Among 10 crystals that contain gallium, one is wanted with a longitudinal speed of sound of 5.623 km/s, give or take 0.100 km/s. The longitudinal speed of sound comes from MACE-MPA-0 calculations in MACE 0.3.16, run for one candidate at a time.

Earlier calculations already give the mean nearest-neighbour distance for every candidate, as listed here.

| candidate | structure | mean nearest-neighbour distance (Å) |
|---|---|---|
| GaInO3 | R-3 | 2.0071 |
| AlGaIn6Te7S | Cm | 2.8109 |
| GaBP2 | P3m1 | 2.0837 |
| Al3Ga2AsP4 | Imm2 | 2.3896 |
| Ga3InAs4 | Cm | 2.5099 |
| AlGaSe3 | R3c | 2.5161 |
| AlGa2PN2 | P3m1 | 2.0186 |
| MgGaInO4 | Imma | 2.0424 |
| Sc2AlGa2N5 | R-3m | 2.1439 |
| ScAlGa6In4N12 | Cm | 1.9879 |

In earlier results for crystals that contain gallium, the ones with a larger mean nearest-neighbour distance mostly had a lower longitudinal speed of sound. This serves as a guide for the search. The first candidate is Sc2AlGa2N5, and its longitudinal speed of sound comes out as 8.284 km/s. To bring the value down, a crystal with a larger mean nearest-neighbour distance is needed. AlGaSe3, with a mean nearest-neighbour distance of 2.5161 Å, gives 4.204 km/s. A straight line through the last two results puts the target at a mean nearest-neighbour distance of about 2.3867 Å. Of the candidates left, Al3Ga2AsP4 comes nearest, at 2.3896 Å, and gives 6.656 km/s. A linear estimate based on the last two results gives a mean nearest-neighbour distance of about 2.4429 Å. Since Ga3InAs4 is nearest among those left, at 2.5099 Å, it is calculated next and gives 4.222 km/s. Here the search comes to an end. Going by the rule that guided it and the results in hand, the crystal being sought would have a mean nearest-neighbour distance between 2.3896 Å and 2.5099 Å. None of the candidates still untried falls there. For reference, the closest result was 6.656 km/s, obtained for Al3Ga2AsP4.